Which of 12 crystals that contain vanadium has a formation energy of −2.5278 eV/atom, within 0.1000 eV/atom? We calculated the formation energy one candidate at a time with PBE in VASP.

The table below lists the mean nearest-neighbour distance of each candidate, as known from earlier calculations.

| candidate | mean nearest-neighbour distance (Å) |
|---|---|
| HfV3C4 (C2/m) | 2.0760 |
| Li2ScVRh4 (R-3m) | 2.5347 |
| Ti2V2WMo (C2/m) | 2.6945 |
| TaNb2VSi4 (Pmm2) | 2.6056 |
| HfV3O8 (C2/m) | 1.9419 |
| Ta2VN3 (Pmn2_1) | 2.1612 |
| TiVSnC (P3m1) | 2.1379 |
| V3Pb (Pm-3n) | 2.5862 |
| ScV2IN2 (P-6m2) | 2.1623 |
| Mg2VMnO6 (P4/mmm) | 1.9844 |
| TaVO5 (Pm) | 1.8298 |
| NbV2BC2 (P3m1) | 2.1332 |

Earlier results for crystals that contain vanadium show that those with a larger mean nearest-neighbour distance mostly have a higher formation energy, which guides the choice among these candidates.

1. The search began with V3Pb, with a result of 0.2419 eV/atom.
2. Too high, so a smaller mean nearest-neighbour distance was needed next. TaVO5, with a mean nearest-neighbour distance of 1.8298 Å, yields −2.4868 eV/atom.

The result falls within the tolerance, so this is the crystal the search was looking for.